**The volume per atom of InAlN2 (Cm) as a function of strain along [010] under uniaxial stress**

We search for the strain along [010] under uniaxial stress that brings the volume per atom of InAlN2 (Cm) to 12.59 Å³ within 0.01 Å³, using PET-OMAD-S+D3(BJ) in UPET 0.3.1. Runs are available at 0, +1.2, +2.4 and +3.6 % and at no other setting.

The search begins at +3.6 %, which gives 12.76 Å³. The value so far is too high. Since stretching a crystal usually gives it more volume, the search moves to +2.4 %, which gives 12.71 Å³. A straight line through the last two runs reaches the target at about -0.5 %. The nearest available setting, 0 %, gives 12.59 Å³. This is within the tolerance, so the search ends.